The band gap of Zn5Te4Se (I-4) is to be brought to 2.146 eV, within 0.040 eV, by adjusting the thickness of a film with (100) faces. All runs use HSE06@PBE in GPAW 26.7.0. The geometries were not optimised in these runs but taken from relaxations performed with PBEsol. Calculations are available only at the following settings: 4.7, 9.5, 14.2 and 18.9 Å.

The search begins at 4.7 Å, which gives 2.786 eV. An extreme setting was used for the first run, and the resulting value exceeded the target. The remaining settings all lie on one side of it. Of these, 9.5 Å came next and gave 2.169 eV. The target is thereby reached within the tolerance, which ends the search after a total of two runs.